Among 11 crystals of space group Ima2, one with a minimum direct gap of 2.247 eV, within 0.200 eV, was searched for by calculating candidates one by one with HSE06@PBE in GPAW 26.7.0. Structural relaxation had been carried out beforehand with PBEsol.

For every candidate, the mean atomic mass is available beforehand, as listed below.

```
candidate  mean atomic mass (u)
CO2                        14.7
Na3AlSeC                   31.2
SnSiO4                     35.1
GeO2                       34.9
MgZrN2                     35.9
ZrSiO4                     30.6
MgZnO2                     30.4
Sr2In2O5                   53.9
GaBSO2                     28.9
Ba2In2O5                   64.9
GaBSeO2                    38.3
```

Among crystals of space group Ima2, a higher mean atomic mass has mostly gone with a smaller minimum direct gap in earlier results. The search was guided by this relation.

Starting with SnSiO4, we obtain a minimum direct gap of 4.317 eV. Being too high, the value calls for a higher mean atomic mass. For GaBSeO2, with 38.3 u, the result is 2.604 eV. Next, Sr2In2O5 was chosen for its higher mean atomic mass of 53.9 u, since the previous value was too high. It yields 2.332 eV. This crystal is therefore the one sought, and the search ended after three runs.